This protocol describes a search through 12 crystals that contain indium for a band gap of 0.67 eV, within 0.10 eV. The candidates are calculated one by one with VASP at the LAK level. We took the crystal structures from an earlier relaxation with PBEsol. We already know the mean atomic mass of all candidates, as listed here.

| candidate | structure | mean atomic mass (u) |
|---|---|---|
| InF3 | R-3c | 43.0 |
| AlInO3 | I4/mcm | 38.0 |
| In3AsP2 | P3m1 | 80.2 |
| Al7InN8 | P3m1 | 26.0 |
| Sc2GaIn3N6 | C2/m | 49.0 |
| AlIn4Sb2As3 | Cm | 95.5 |
| In3AsN2 | P3m1 | 74.6 |
| In2AsP | I-42d | 83.9 |
| Sc2InN3 | C2/m | 41.1 |
| GaInCu2Se4 | I-4 | 78.4 |
| Y2Sc3InN6 | Cm | 42.6 |
| InAu4Sn | R3 | 170.2 |

Earlier results for crystals that contain indium show that those with a higher mean atomic mass mostly have a smaller band gap. This guides the choice of the next candidate.

The first candidate is Y2Sc3InN6. Its band gap comes out as 1.27 eV. Since we are above the target, we move to a higher mean atomic mass. Sc2GaIn3N6, at 49.0 u, gives 2.44 eV. Against expectation, the value for Sc2GaIn3N6 moved away from the target. We keep in mind that the mean atomic mass is only a rough guide and carry on. Since we are above the target, we move to a higher mean atomic mass. AlIn4Sb2As3, at 95.5 u, gives 0.62 eV. This is within tolerance: AlIn4Sb2As3, with 0.62 eV (target 0.67 eV, three runs in total).